## Search over pressure for the elastic constant C13 of InN (wurtzite)

Looking for the pressure that gives InN (wurtzite) an elastic constant C13 of 96.08 GPa (within 1.00 GPa). Using PBEsol in Quantum ESPRESSO. The available settings are 0, 1.5, 3 and 4.5 GPa. Nothing in between can be run.

Initial setting 0 GPa. Got 88.95 GPa.

The value from the first run was too low. That run was already at an end of the available settings. So the search moves to the one side left. Next is 1.5 GPa, with 96.07 GPa.

This meets the target of 96.08 GPa. Done after two runs.